The aim is to find, among 10 films with (001) faces, one with a surface energy of 0.851 J/m² to within 0.030 J/m². Candidates are calculated one after another using LDA in CP2K 2026.2. Values of the mean nearest-neighbour distance, taken from earlier calculations, are shown for every candidate in the table.

| candidate | crystal structure | film | mean nearest-neighbour distance (Å) |
|---|---|---|---|
| TiO2(001) | Pbcn | 9.8 Å | 1.82 |
| InN(001) | rock salt | 18.6 Å | 2.30 |
| Ti2N(001) | I4_1/amd | 4.4 Å | 2.06 |
| In2Ni3Bi2(001) | C2/m | 5.1 Å | 2.50 |
| AlGaO3(001) | C2/m | 11.1 Å | 1.77 |
| ZrTiO4(001) | P2/c | 10.3 Å | 1.92 |
| Al2Ge2O7(001) | C2/c | 9.1 Å | 1.72 |
| PbS(001) | rock salt | 11.7 Å | 2.68 |
| CdO(001) | rock salt | 18.8 Å | 2.33 |
| AlN(001) | rock salt | 12.2 Å | 1.99 |

Guided by earlier results for films with (001) faces, in which a larger mean nearest-neighbour distance mostly came with a lower surface energy, the search picks its candidates accordingly. As a starting point, PbS(001) is calculated, giving a surface energy of 0.309 J/m². A smaller mean nearest-neighbour distance is needed after this low result, and CdO(001), at 2.33 Å, is calculated next, giving 0.851 J/m². With this value inside the tolerance, the search is complete after two runs.